Search over strain along [001] under uniaxial stress for a target uniaxial stress of ZrSnS4 (P2/m)

The question addressed is at which strain along [001] under uniaxial stress the uniaxial stress of ZrSnS4 (P2/m) reaches -1.672 GPa, within 0.200 GPa. This is answered by PBE+D3(BJ) calculations in GPAW. Runs are possible at -2, -1, +1 and +2 % and at no other settings.

A first run was made at +2 %, giving 1.887 GPa.
Because more stretching needs more tensile stress, a value that is too high indicates on which side the next setting should lie. The run is therefore made with -1 %. It gives -0.855 GPa.
According to a straight line through the last two points, the target lies at about -1.9 %. A run at the nearest setting, -2 %, yielded -1.710 GPa.
The tolerance is met, so the search is ended here.